Among 12 crystals that contain yttrium, one with a Debye temperature of 317 K ± 20 K is to be found. PBEsol calculations in the unnamed plane-wave code are made for one candidate at a time.

The volume per atom of each candidate, known from earlier calculations, is listed in the table below.

```
candidate    structure  volume per atom (Å³)
YBi3Se2O4         Amm2                  17.9
GdY3Sc4O12          Pm                  12.1
Y2Si2S7           C2/m                  23.7
Y2Au2SO3            Pm                  17.5
YAlN2           P4/mmm                  11.9
Y3InO6              Pc                  13.4
YSc4N5            Immm                  11.8
YAl3        Cu3Au type                  18.8
Y2InN3           P-3m1                  13.7
YSc5N6            C2/m                  11.7
KYF4              R-3m                  15.7
Gd3YSc4O12          Pm                  12.2
```

For crystals that contain yttrium, earlier results indicate that the Debye temperature is mostly lower when the volume per atom is larger. This trend was applied when selecting candidates. For YAl3, the first candidate, a Debye temperature of 515 K is calculated. Since the value is too high, a larger volume per atom is looked for. Y2Si2S7 (23.7 Å³) is chosen and gives 317 K. Since the result lies within the tolerance of the target, the search among the crystals is ended here, after two runs.